### Biaxial strain in the (100) plane needed for a chosen minimum direct gap in ZrGeO4 (I4_1/a)

Question: at which biaxial strain in the (100) plane does the minimum direct gap of ZrGeO4 (I4_1/a) reach 7.387 eV, within 0.005 eV? We answer this with DD-RSH-CAM calculations in VASP 6.6.1. We did not relax the structures again here. They had already been relaxed with HSE06. Only the settings -1.6, -0.8, 0, +0.8 and +1.6 % are available for runs.

We start at 0 %. The result is 7.413 eV. This is too high. One run does not show which way to go, so we try -0.8 % next. It gives 7.436 eV. A straight line through the last two runs reaches the target at about +0.90 %. The nearest available setting is +0.8 %, which gives 7.386 eV. That is close enough to 7.387 eV. We stop after three runs.